The goal is to find which of 12 crystals of space group C2/m that contain oxygen has a volume per atom of 14.402 Å³, within 0.300 Å³. The volume per atom is calculated with MACE-MPA-0 in MACE 0.3.16, one candidate at a time.

The table below shows the known mean atomic mass of each candidate.

```
candidate  mean atomic mass (u)
Ga4SnO8                    40.4
Hf3WO8                     70.6
NbCuO3                     40.9
InAg7O4                    77.8
SnO2                       50.2
Y4BiAsO4                   70.4
LuGaAg2O4                  65.6
Sr4ScNbO8                  44.0
In4PIO4                    68.1
SiGe3O8                    31.2
NaAgO2                     40.7
Sr2ZrRuO6                  46.4
```

Among crystals of space group C2/m that contain oxygen, a higher mean atomic mass mostly goes with a larger volume per atom. This is known from earlier results. It helps us choose the next candidate.

1. First, InAg7O4 is calculated. The result is 19.020 Å³.
2. This result is too high. So the next candidate should have a lower mean atomic mass. I chose SnO2, with a mean atomic mass of 50.2 u. It gives 14.463 Å³.

This crystal meets the target. No further candidates need to be checked.